Let me now determine at which strain along [001] under uniaxial stress the effective electron mass of ZrHf3O8 (Pmm2) equals 0.906 mₑ to within 0.004 mₑ. I calculate it with LDA, running VASP 6.6.1. The runs I have available cover -1, -0.5, 0, +0.5 and +1 % and nothing in between.

At −1 % I obtain 0.744 mₑ. My first run used a setting at one end of the range, and the value came out too low. That leaves settings on one side only, so I try −0.5 % next, which gives 0.762 mₑ. Right direction, too small a step. Moving on to 0 %, I find 0.893 mₑ. That moved in the right direction, though not far enough. The next run is at +0.5 %, further on, and gives 0.906 mₑ. That meets the target 0.906 mₑ within the tolerance, and I stop.